Which of 16 films that contain selenium has an electron affinity of 4.17 eV, to within 0.05 eV? We calculate the electron affinity for one candidate at a time, using r2SCAN in VASP. A separate method, PBEsol, was used to relax the crystal structures before these calculations were run. The table below lists the band gap of each candidate, taken from earlier calculations.

```
candidate,crystal structure,film,band gap (eV)
Te8Se(100),C2,14.8 Å,0.657
MgCd4Te3Se2(100),I-4m2,6.7 Å,1.774
Sn2SeS(100),Pmn2_1,6.2 Å,0.748
ZnSe(110),zinc blende,12.0 Å,2.313
MgHgTeSe(11-20),R3m,11.1 Å,1.319
Bi2SeO2(100),I4/mmm,7.7 Å,1.714
SnPbSe2(11-20),R-3m,8.5 Å,1.012
Ag8SeO3(111),–,"11 Å, Se at the surface",0.880
Y3P3Se2O10(100),–,"10 Å, Se at the surface",2.266
Cd5TeSe2S2(100),Imm2,6.4 Å,2.026
GeSb2Se4(11-20),R-3m,7.7 Å,0.802
TlBiTeSe(11-20),R3m,8.7 Å,1.090
Sn5Te4Se(11-20),R-3m,4.4 Å,1.037
MgZnSeS(11-20),R3m,6.0 Å,3.029
Pb3TeSeS(110),I4mm,9.3 Å,0.905
Cd3Se2S(010),Imm2,19.1 Å,1.528
```

Among films that contain selenium, a larger band gap has mostly gone with a smaller electron affinity in earlier results, and this helps us decide what to try next. First, SnPbSe2(11-20): the calculation gives 3.64 eV. Since the value is too low, we look for a smaller band gap. Te8Se(100) has 0.657 eV, and its result is 4.17 eV. This lies within the tolerance, so we have found our crystal after two runs.